# Target volume per atom of ScGaAu (P6_3mc): search over biaxial strain in the (0001) plane

For ScGaAu (P6_3mc), the biaxial strain in the (0001) plane is to be found at which the volume per atom equals 18.45 Å³ to within 0.02 Å³. The question is answered by calculations with PBE, using GPAW 26.7.0. No settings other than -1.6, -0.8, 0, +0.8 and +1.6 % were considered in the calculations.

A first run is made at 0 %. It gives 18.69 Å³.

The next run used −0.8 %, which gave 18.57 Å³. This setting was chosen on the side indicated by physics, since stretching a crystal usually gives it more volume and the preceding value was too high.

The target is estimated at about −1.60 % by a straight line through the two latest runs. The nearest setting that can be used is −1.6 %, and it gives 18.45 Å³.

The target 18.45 Å³ is thereby reached within the tolerance, and no further runs were made.